The share of Cu replaced by Co at which Cu (fcc) has a longitudinal speed of sound of 5.84 km/s (tolerance 0.08 km/s) is determined from a series of MACE-MPA-0 calculations with MACE 0.3.16. Calculations are available only at 0, 25, 50, 75 and 100 %.

At 25 %, the calculation yields 4.95 km/s.

Too low, and with a single point the direction is undetermined. A second run at 75 % yields 5.83 km/s. This meets the target within the tolerance. No further runs were made.